### Which share of Si replaced by Sn gives Si3N4 (P6_3/m) the wanted lattice parameter c

Finding the share of Si replaced by Sn at which the lattice parameter c of Si3N4 (P6_3/m) is 3.4294 Å, within 0.0300 Å, took several r2SCAN calculations in the unnamed code, which I describe below. The settings open to us are 0, 16.7, 66.7, 83.3 and 100 %, and no other values can be run.

To begin with I tried 83.3 %, which gave 3.3377 Å.

It was too low, and without a second point I had no idea which way to go, so I ran 16.7 % as well, giving 2.9850 Å.

Since the last step made things worse, I went to 100 % on the other side instead, where the result was 3.4376 Å.

Since this lies within the tolerance, the search was complete after three runs.